At which biaxial strain in the (0001) plane does the density of Zn4CdTeS4 (R3m) come to 4.498 g/cm³, within 0.010 g/cm³? This was determined from PBE calculations in VASP. Only the settings -2, -1, 0, +1 and +2 % are accessible in the present set of runs.

Starting from -2 %, we obtain 4.652 g/cm³. At this stage the result was too high. It is known that stretching a crystal usually lowers its density, so 0 % was chosen next, giving 4.525 g/cm³. Continuing beyond the previous setting to +1 % gives 4.463 g/cm³. No setting reached the target of 4.498 g/cm³. The neighbouring settings 0 % and +1 % bracket it, but neither result lies within the tolerance. The closest is 0 %, with 4.525 g/cm³, and linear interpolation between the two results places the target at about +0.4 %.